**Selecting from films that contain oxygen by maximum atomic spin moment**

The search covers 11 films that contain oxygen and seeks a maximum atomic spin moment of 3.71 μB, within 0.10 μB, using PBEsol in Quantum ESPRESSO 7.5 for one candidate after another. Each candidate already has a calculated mean nearest-neighbour distance from earlier work, listed here:

| candidate | crystal structure | film | mean nearest-neighbour distance (Å) |
|---|---|---|---|
| VCrO4(110) | Cmcm | 4.6 Å | 1.8063 |
| CoPdO2(11-20) | R-3m | 8.4 Å | 1.8845 |
| MnCo2O3(001) | – | 12 Å, Mn at the surface | 2.0823 |
| TaVO4(100) | Cmmm | 6.6 Å | 1.8772 |
| VGeO4(100) | Cmmm | 12.7 Å | 1.8278 |
| Mn2CoO3(001) | Immm | 17.8 Å | 2.0923 |
| TiCoO3(0001) | R-3 | 13.8 Å | 1.8876 |
| TiVO4(100) | Cmmm | 9.7 Å | 1.8516 |
| YCrO3(100) | Pnma | 11.1 Å | 1.9852 |
| TiTaO4(110) | I4_1md | 4.7 Å | 1.8902 |
| MgCo3O4(100) | C2/m | 9.5 Å | 1.9575 |

Among films that contain oxygen, a larger mean nearest-neighbour distance mostly goes with a larger maximum atomic spin moment, according to earlier results. The search uses this to choose candidates. The first candidate is VCrO4(110). Its maximum atomic spin moment is 2.21 μB. Too low. A candidate with a larger mean nearest-neighbour distance follows, namely TiTaO4(110) at 1.8902 Å, and yields 0.45 μB. The step to TiTaO4(110) goes the wrong way despite the rule of thumb. The mean nearest-neighbour distance guides the search only roughly. Since the value lies below the target, the search picks Mn2CoO3(001), whose mean nearest-neighbour distance of 2.0923 Å is larger. It gives 3.79 μB. This crystal meets the target of 3.71 μB, so no further candidate follows.